For Ga2SeS (single layer), the share of S replaced by Te is sought that gives a band gap of 1.26 eV, with a tolerance of 0.05 eV. All runs use PBE+D4 in VASP. Structural relaxation preceded these calculations and was done with PBEsol. The protocol allows calculations at 0, 33.3, 66.7 and 100 % and at no intermediate or further settings.

At 33.3 % the first result is 2.26 eV. With the result above the target and only one point available, a probe at 66.7 % follows and yields 1.99 eV.

Right direction, insufficient step. Next run at 100 %: 1.28 eV. This is within the tolerance, and the search ends.